For LaLuO3 (P3m1), the question is which pressure yields a volume per atom of 14.3 Å³ within 0.1 Å³. Calculations with PET-OMat-S, carried out in UPET 0.3.1, provide the answer. It should be kept in mind that the calculations were restricted to 0, 3, 6 and 12 GPa.

A first calculation at 0 GPa gives a value of 14.7 Å³. The current value is too high, and the physics offers a clear guide here: pressure lowers the volume per atom. Following this, the search turns to 3 GPa, where the value is 14.3 Å³. The value falls within the tolerance, and the search stops here, having used two runs.